In this exercise we look for the share of Sn replaced by Si at which Sn (I4_1/amd) has a volume per atom of 26.8 Å³, within 0.5 Å³. The calculations are done with LDA in SIESTA. We are restricted to the settings 0, 12.5, 50, 75 and 100 %, and no other runs can be performed.

A first calculation at 12.5 % yields 25.4 Å³. Because the value is too low and one point fixes no direction, we take a second point at 0 %, where we find 26.7 Å³. That is close enough to 26.8 Å³ to meet the tolerance, and the search is therefore finished.